### Finding the strain along [11-20] under uniaxial stress at which SnPb2Te2Se (P-3m1) reached a chosen volume per atom

We searched for the strain along [11-20] under uniaxial stress at which SnPb2Te2Se (P-3m1) had a volume per atom of 32.37 Å³, allowing a deviation of 0.02 Å³. All runs used PBEsol in CP2K. We could only run calculations at -1.2, 0, +1.2 and +2.4 %, so we limited the search to these settings.

The first run, at 0 %, gave 32.21 Å³. We were too low at this stage. Since stretching a crystal usually gives it more volume, we moved to +1.2 %, on the side that should correct this. That run gave 32.36 Å³. This met the target of 32.37 Å³ within the tolerance, so we stopped.